Among 10 crystals that contain tin, one with a band gap of 0.993 eV (tolerance 0.070 eV) is sought. Candidates are calculated one after the other with optB88-vdW in SIESTA. The geometries were taken from an earlier relaxation with PBE. Known values of the mean atomic mass for the candidates are collected in this table.

| candidate | mean atomic mass (u) |
|---|---|
| GeSn (zinc blende) | 96 |
| Cu2AgAuSn2 (I4mm) | 112 |
| Ba3Ti2SnO9 (P4/mmm) | 51 |
| In2CdSnO6 (P-6m2) | 56 |
| ZrSnSe2S2 (C2) | 72 |
| Si3GeSnPbN8 (Pm) | 42 |
| La2Sn (P6_3/mmc) | 132 |
| Zn2SiSnO6 (R3) | 37 |
| Co3Cu3Sn2 (R-3m) | 76 |
| BaAg2SnSe4 (I222) | 98 |

Since earlier results for crystals that contain tin show that a higher mean atomic mass mostly goes with a smaller band gap, the mean atomic mass serves as a guide in this search. A first calculation, for BaAg2SnSe4, yields 0.227 eV. The result lies below the target. We therefore move to a lower mean atomic mass and calculate ZrSnSe2S2 (72 u), which yields 0.947 eV. This crystal therefore meets the requirement, which completes the search.